The question is at which pressure the volume per atom of Y2O3 (P-3m1) reaches 12.96 Å³, within 0.04 Å³. I answer it with PBE calculations in CP2K 2026.2. My calculations are restricted to the settings 0, 2.5, 5 and 10 GPa, so I cannot evaluate any value in between.

I start at 2.5 GPa. The result is 13.61 Å³. So far the value is too high. It is known that pressure lowers the volume per atom. I therefore choose 10 GPa as the next setting and obtain 12.98 Å³. The result lies within the tolerance. I end the search after two runs.